Goal: a mean nearest-neighbour distance of 2.610 Å (tolerance 0.030 Å) among 11 crystals of space group Cm. Method: r2SCAN in VASP, one candidate per run.

Below, each candidate is shown with its mean atomic mass, known in advance.

```
candidate,mean atomic mass (u)
Lu2SiGeO7,51
Mg2Ge2Te3S3,67
ZnCd3Te2Se2,102
AlGa5P6,47
W2Si3Ge,87
SiSn,73
WMoAs2P2,82
Al2Ga4Sb3N3,62
AlGa4As5,68
WMo7N8,60
LaSc5Al2O12,30
```

Earlier results for crystals of space group Cm show that those with a higher mean atomic mass mostly have a larger mean nearest-neighbour distance. I use this to guide the choice.

1. I started with Al2Ga4Sb3N3 and obtained 2.115 Å.
2. Since the value falls short of the target, I took ZnCd3Te2Se2, whose mean atomic mass is higher at 102 u. The result was 2.615 Å.

This crystal is the one I was looking for.